The candidates are 14 crystals that contain titanium. The goal is a density of 4.11 g/cm³, within 0.20 g/cm³. Each candidate is calculated separately with LDA in VASP. Each candidate's mean atomic mass is available before the search starts. The values are as follows.

<table>
<tr><th>candidate</th><th>structure</th><th>mean atomic mass (u)</th></tr>
<tr><td>TiWO5</td><td>Amm2</td><td>44.5</td></tr>
<tr><td>TiH2</td><td>I4/mmm</td><td>16.6</td></tr>
<tr><td>ZrTiO4</td><td>P2_1</td><td>33.8</td></tr>
<tr><td>EuTi2PbO6</td><td>I-42m</td><td>55.1</td></tr>
<tr><td>Sr2TiPbO6</td><td>Amm2</td><td>52.6</td></tr>
<tr><td>ZrTi4Nb3N8</td><td>R3m</td><td>42.1</td></tr>
<tr><td>La2ScTi</td><td>Pmm2</td><td>92.7</td></tr>
<tr><td>TiP</td><td>NiAs type</td><td>39.4</td></tr>
<tr><td>TiNbAlC</td><td>P-3m1</td><td>44.9</td></tr>
<tr><td>Ti2Nb2CN3</td><td>I4/mmm</td><td>41.9</td></tr>
<tr><td>TiIr3</td><td>Cu3Au type</td><td>156.1</td></tr>
<tr><td>TiRh</td><td>P4/nmm</td><td>75.4</td></tr>
<tr><td>TiNb2Cu6Pt</td><td>P4mm</td><td>81.0</td></tr>
<tr><td>TiSnSeO2</td><td>Pmm2</td><td>55.5</td></tr>
</table>

Earlier results cover crystals that contain titanium. They show that a higher mean atomic mass mostly comes with a higher density. The workflow uses this to pick candidates.

The search starts with La2ScTi. The result is 6.19 g/cm³. This result is too high. The next candidate therefore has a lower mean atomic mass. It is TiRh, with a mean atomic mass of 75.4 u. Its result is 8.75 g/cm³. The result for TiRh moved away from the target, against the rule of thumb. So the mean atomic mass is not all that counts. The search continues. Since the value is too high, the next crystal needs a lower mean atomic mass. ZrTiO4 has a mean atomic mass of 33.8 u. Its calculated value is 5.47 g/cm³. The last two results define a straight line in mean atomic mass. This line meets the target near 16.6 u. TiH2 is nearest to that, at 16.6 u, and gives 4.06 g/cm³. This crystal is the one that was looked for. The search ends here.